I look for the strain along [0001] under uniaxial stress that gives ZnCdSiGeO6 (R3) a minimum direct gap of 2.64 eV, within 0.01 eV. Method: PBEsol, run in VASP 6.6.1. Only 0, +1, +2 and +3 % can be computed, so I stay with those.

At +2 % the result is 2.52 eV. Too low, direction unknown. I try +1 % and get 2.59 eV. The last two points, joined by a straight line, put the target near +0.3 %. Closest available: 0 %. It gives 2.64 eV. This is close enough to 2.64 eV. The search ends after three runs.